**Finding a crystal with a target band gap among crystals of three elements**

Our question is which of 15 crystals of three elements has a band gap of 1.21 eV, allowing a tolerance of 0.10 eV. We calculate the band gap with PBE+D3(BJ) in SIESTA, one candidate after another. For each candidate we also know the volume per atom from previous calculations. These values are collected in the following table.

| candidate | structure | volume per atom (Å³) |
|---|---|---|
| B3P2N | Imm2 | 9.569 |
| Na2SeO4 | Fddd | 14.166 |
| Sr3PbO | Pm-3m | 27.190 |
| Cd2TeSe | R3m | 31.162 |
| AlInAs2 | F-43m | 25.916 |
| GaInN2 | R3m | 13.849 |
| MgZn3O4 | Amm2 | 12.621 |
| GaInP2 | R3m | 23.300 |
| AlBP2 | P-4m2 | 15.825 |
| GaInO3 | R-3 | 11.604 |
| GeSiC2 | P3m1 | 11.265 |
| InAlN2 | Cm | 13.014 |
| NaLi3Br4 | Pm-3m | 21.461 |
| ZnCd3Se4 | P-43m | 26.747 |
| CaMg2Bi2 | P-3m1 | 29.479 |

To choose among the candidates, we rely on earlier results for crystals of three elements. In those, a larger volume per atom has mostly been accompanied by a smaller band gap.

A first calculation for AlBP2 gives 0.70 eV. This is too low, so we next try a crystal with a smaller volume per atom: MgZn3O4, whose volume per atom is 12.621 Å³. It gives 1.48 eV. Estimate by straight line: volume per atom ≈ 13.730 Å³. Next GaInN2 (13.849 Å³): 0.17 eV. Since the result is too low, the next candidate should have a smaller volume per atom. InAlN2, at 13.014 Å³, gives 1.20 eV. This crystal therefore meets the target of 1.21 eV within the tolerance, and the search stops after four runs.